A target net spin moment per atom among crystals that contain iron

Let's search 12 crystals that contain iron for one whose net spin moment per atom comes to 0.764 μB, within 0.080 μB, calculating one candidate at a time with r2SCAN in the unnamed plane-wave code. Before any of these calculations, the crystal structures had been relaxed with PBE, which is another method. The table below lists the density of states near the Fermi level of each candidate, known from earlier calculations.

| candidate | DOS within 0.2 eV of the Fermi level (states/eV per atom) |
|---|---|
| Fe5Ni4Pt (Pmmm) | 0.6 |
| FeCoNiPd (P4mm) | 0.8 |
| FeReAs (P-62m) | 0.6 |
| BaHfFe2O6 (P4/mmm) | 0.4 |
| Fe3Co2Ni (P4/mmm) | 0.8 |
| VFeB2 (Amm2) | 0.5 |
| FeGe (P2_13) | 0.7 |
| Fe7NiN2 (P4/mmm) | 0.6 |
| Ti4CrFe2Ir (R3m) | 0.5 |
| Na2CrFeF6 (C2/m) | 0.3 |
| FeNi3 (R-3m) | 0.9 |
| MnFe2Co (P2/m) | 0.6 |

Going by earlier results for crystals that contain iron, those whose density of states near the Fermi level is higher mostly have a net spin moment per atom that is larger. That steers the next pick.

Starting with Fe5Ni4Pt, we get a net spin moment per atom of 1.784 μB. The value is too high. A crystal with a lower density of states near the Fermi level is taken next, BaHfFe2O6 (0.4 states/eV per atom), and gives 0.782 μB. So this is the crystal we were looking for.